### Target formation energy in crystals that contain zinc

Among 12 crystals that contain zinc, the target is a formation energy of −0.32 eV/atom to within 0.05 eV/atom. Calculations use PBEsol in GPAW and treat one candidate at a time.

Earlier calculations give the mean nearest-neighbour distance of each candidate, listed below.

| candidate | structure | mean nearest-neighbour distance (Å) |
|---|---|---|
| Mg2ZnAs2 | P3m1 | 2.61 |
| Li6ZnS4 | P6_3mc | 2.37 |
| ZnCo5O8 | F-43m | 1.91 |
| MgZn2Se3 | I-4m2 | 2.47 |
| ZnHg2Te2Se | Imm2 | 2.66 |
| ZrTaZnPt | P4mm | 2.78 |
| LiZn3Ag4 | Im-3m | 2.69 |
| Zn2Cd2GeSnO8 | Pmm2 | 1.99 |
| Zn4As2Se | P-6m2 | 2.38 |
| ZnPbSeS | P3m1 | 2.49 |
| Zn3SiGe2C3S3 | P31c | 2.05 |
| MgZn2CdSn2O8 | C2/m | 2.02 |

The search draws on a trend seen earlier for crystals that contain zinc: a larger mean nearest-neighbour distance mostly comes with a higher formation energy.

The first candidate is ZnCo5O8, with a formation energy of −1.15 eV/atom.

Too low. Next is Li6ZnS4, whose mean nearest-neighbour distance is larger at 2.37 Å. Result: −1.21 eV/atom.

The result for Li6ZnS4 departs from the expected trend, which shows that the mean nearest-neighbour distance is only a rough guide. The search proceeds. Since the value is below the target, the next candidate has a larger mean nearest-neighbour distance: ZrTaZnPt at 2.78 Å, giving −0.34 eV/atom.

With this result the crystal in question is found, after three runs.